The task is to find, among 12 crystals of 5 elements, a crystal with an elastic constant C11 of 305.3 GPa to within 6.0 GPa. Each candidate is calculated in turn with rigid-ion Morse in LAMMPS 22 Jul 2025. Earlier calculations provide the mean nearest-neighbour distance for every candidate, as summarised below.

```
candidate       structure  mean nearest-neighbour distance (Å)
MgZn3Si2Sn2O12         R3                               1.8930
Ca6Ti2ZnCoO12         R32                               2.0641
Zn4SiGeSn2O12          R3                               1.9144
BaSrZrGeO6          F-43m                               2.1210
ZrSiGeSnO8          I-4m2                               1.7252
BaSrTiSnO6         P4/mmm                               2.1542
ZrSiGeSnO8            I-4                               1.7627
MgTiZnSnO6             R3                               1.9714
Mg2Zn2Ge3SnO12         R3                               1.9057
Mg2Zn2GeSn3O12         R3                               1.9759
BaSr2ZrTi2O9        P-3m1                               2.1449
MgZnGeSnO6             R3                               1.9337
```

Since earlier results for crystals of 5 elements show a larger mean nearest-neighbour distance mostly accompanying a lower elastic constant C11, the search among them relied on this tendency.

We begin with ZrSiGeSnO8 (I-4), which gives 423.8 GPa. The value exceeds the target, so the next candidate has a larger mean nearest-neighbour distance. This is Mg2Zn2GeSn3O12, with 1.9759 Å, and it gives 305.8 GPa. Since this result lies within the tolerance, the crystal is the one sought, and no further candidates were needed.